Which of 10 crystals that contain titanium has a volume per atom of 11.115 Å³, within 0.200 Å³? The volume per atom was calculated for one candidate at a time with PBE in VASP.

Each candidate is listed below together with its known mean atomic mass.

| candidate | structure | mean atomic mass (u) |
|---|---|---|
| TiSiGe | C2/c | 49.53 |
| ZrTiO4 | I4_1/a | 33.85 |
| K2Li2HfTiN4 | I-42m | 37.45 |
| Sc2TiGeO7 | Cmc2_1 | 29.31 |
| Ti2NbB6 | R-3m | 28.17 |
| TiAl2Ag | P4/mmm | 52.43 |
| Zr2TiTaSi8 | Cm | 53.00 |
| HfTi3Si2Ge2 | Pm | 65.44 |
| Ba3ZrTi2O9 | Cmmm | 49.53 |
| TiNbAl10 | P312 | 34.22 |

For crystals that contain titanium, earlier results indicate that the volume per atom is mostly larger where the mean atomic mass is higher. The choice of candidates follows this tendency. A first calculation on K2Li2HfTiN4 yields 16.516 Å³. The next candidate is Ti2NbB6, selected for its lower mean atomic mass of 28.17 u, since the previous value was too high. Its result is 8.851 Å³. Linear estimate from the last two results: a mean atomic mass of about 30.91 u. The closest remaining candidate is Sc2TiGeO7, at 29.31 u. It gives 11.247 Å³. This is the crystal that was looked for, and the search concludes after three runs.